Finding a match in volume per atom among crystals that contain tungsten

The question is which of 9 crystals that contain tungsten has a volume per atom of 12.21 Å³, within 0.40 Å³. I calculated the volume per atom with r2SCAN+rVV10 in VASP, one candidate at a time. These are the candidates, along with their mean atomic mass, which is already known:

| candidate | mean atomic mass (u) |
|---|---|
| WS2 (Pa-3) | 82.7 |
| Ta2WMoSe8 (Imm2) | 106.1 |
| WSeS (Pm) | 98.3 |
| WMo3O12 (Amm2) | 41.5 |
| ReWSeS3 (P3m1) | 90.9 |
| WMoTe2Se2 (P3m1) | 115.5 |
| WMo3N2 (C2/m) | 83.3 |
| VWSe2S2 (P-6m2) | 76.1 |
| WSeS (P6_3mc) | 98.3 |

Among crystals that contain tungsten, the earlier data show mean atomic mass and volume per atom mostly rising together: a higher mean atomic mass usually means a larger volume per atom. The choice of candidates follows that. The first candidate is WS2, and its volume per atom comes out at 17.00 Å³. That's too high, so next is a crystal with a lower mean atomic mass: WMo3O12, at 41.5 u. It gives 12.22 Å³. This crystal fits 12.21 Å³, which means the search is over after two runs.